Among 11 films that contain antimony, the aim was to find one with an ionisation energy of 7.50 eV, within 0.10 eV. Each candidate was calculated separately with PBEsol in CP2K 2026.2. The atomic positions and cell shapes came from an earlier relaxation with r2SCAN. The following table gives the band gap of the candidates, which had been calculated earlier.

\begin{tabular}{lrrr}
\hline
candidate & crystal structure & film & band gap (eV) \\
\hline
Al3Ga2Sb4P(11-20) & R3m & 8.5 Å & 0.7 \\
Al2InSb3(100) & I-4m2 & 4.4 Å & 1.2 \\
Al3SbPN(010) & Cm & 7.3 Å & 1.1 \\
Ge2Sb2Te5(010) & Cm & 6.0 Å & 0.8 \\
Ga2BSbAs2(11-20) & P3m1 & 9.7 Å & 0.6 \\
Al4GaSb5(100) & Imm2 & 4.4 Å & 1.4 \\
BaSrCa2Sb2O(100) & I4mm & 9.6 Å & 0.5 \\
SrCaSb(100) & I4/mmm & 4.8 Å & 0.3 \\
Ga2SbAs(11-20) & P3m1 & 4.2 Å & 1.5 \\
Al4GaSb2As3(11-20) & R3m & 4.2 Å & 1.6 \\
LiSbO3(11-20) & R-3 & 10.4 Å & 2.2 \\
\hline
\end{tabular}

For films that contain antimony, earlier results had shown that a larger band gap mostly went with a higher ionisation energy. The next candidate was chosen with this in mind.

1. The search began with Al3SbPN(010). Its ionisation energy came out as 5.00 eV.
2. Because the result was too low, the search turned to a larger band gap. LiSbO3(11-20), with a band gap of 2.2 eV, gave 7.45 eV.

This identified the crystal that had been sought, so no more candidates were checked.